Which of 10 crystals of space group I-4 has a volume per atom of 21.915 Å³, within 0.500 Å³? To find out, the volume per atom is calculated with PET-OMat-S+D3(BJ) in UPET, one candidate at a time.

What is known beforehand is the mean atomic mass of each crystal, listed in the table below.

| candidate | mean atomic mass (u) |
|---|---|
| Ga4SeC2S | 52 |
| YAlIn2N4 | 50 |
| Mg2SiSnN4 | 31 |
| YGa2InN4 | 50 |
| Ga4SbAs5 | 78 |
| InPS4 | 46 |
| Ga4InAsP4 | 59 |
| MgCdSn2P4 | 62 |
| BeSO4 | 18 |
| LiGeBO4 | 22 |

Past results for crystals of space group I-4 suggest that a higher mean atomic mass mostly comes with a larger volume per atom. The search leans on that tendency when picking candidates. To start with, Mg2SiSnN4 is calculated and gives 12.206 Å³. The result falls short, which calls for a crystal with a higher mean atomic mass. The choice falls on MgCdSn2P4, at 62 u, and the calculation gives 24.884 Å³. On a linear estimate from the last two results, the target lies at a mean atomic mass near 55 u. Ga4SeC2S, with 52 u, is the closest of the remaining crystals and gives 16.374 Å³. Following a straight line through the last two points leads to a mean atomic mass of about 59 u. The best match left is Ga4InAsP4, with 59 u, and the calculation returns 21.686 Å³. The result sits close enough to the target to settle the matter, and the search ends with this crystal after four runs.